## Target band gap within a set of crystals that contain aluminium

We look for a crystal among 11 crystals that contain aluminium with a band gap of 3.8 eV, to within 0.2 eV. Each run covers one candidate, with r2SCAN+D3(BJ) in the unnamed code. All calculations use structures relaxed with r2SCAN.

For guidance, the table gives the mean atomic mass of every candidate, already known.

| candidate | structure | mean atomic mass (u) |
|---|---|---|
| NbAl2SbO8 | Cm | 33 |
| Al2GaInSbAs3 | P1 | 73 |
| Al2Ga2GeO8 | C2/m | 30 |
| LaYAl2O6 | Imm2 | 38 |
| YScAlGaN4 | Pm | 36 |
| AlCu3Ag3Sn | Pm | 82 |
| NbAlO4 | Pbcn | 31 |
| AlGa3P2N2 | Cm | 41 |
| Al6As3P2N | Cm | 39 |
| AlCu | C2/m | 45 |
| Al3GaO6 | R-3 | 25 |

Among crystals that contain aluminium, a higher mean atomic mass has mostly gone with a smaller band gap in earlier results, and the choice follows this.

The first calculation, for YScAlGaN4, gives 2.2 eV. Too low. We move to a lower mean atomic mass and take Al3GaO6 (25 u), which gives 5.7 eV. A linear estimate from the last two results places the target near a mean atomic mass of 31 u. The closest remaining candidate is NbAlO4, at 31 u, which gives 3.2 eV. A straight line through the last two results puts the target at a mean atomic mass of about 30 u. Of the remaining candidates, Al2Ga2GeO8 comes nearest (30 u) and gives 3.8 eV. With the target, 3.8 eV, met, this is the crystal sought. The search ends after four runs.